# Searching crystals of four elements for one with a wanted band gap

Here is how I searched the 8 crystals of four elements for one with a band gap of 0.5 eV, to within 0.1 eV. Each band gap was calculated separately with PBE in VASP 6.6.1. The table below lists the formation energy of each candidate, taken from earlier calculations.

| candidate | formation energy (eV/atom) |
|---|---|
| GePb4Te2Se3 (Cm) | -0.412 |
| Sr3Ru2SnO9 (P4/mmm) | -1.901 |
| SrTi2SnO6 (R32) | -2.691 |
| Y2Sc2InN5 (C2/m) | -1.355 |
| Sr2HfSnO6 (P4/mcc) | -2.816 |
| MnFeCo9Pt (P3m1) | 0.028 |
| ZrSiSnS6 (P3m1) | -0.384 |
| Mn2ZnCoF8 (P2/m) | -2.185 |

Since earlier results for crystals of four elements show that a higher formation energy mostly comes with a smaller band gap, I let this guide the choice. The first candidate was Sr3Ru2SnO9, with a band gap of 0.0 eV. This was too low, which called for a lower formation energy. I chose Mn2ZnCoF8 at -2.185 eV/atom, and the result was 0.4 eV. That makes this crystal the one being looked for, and the search stops here.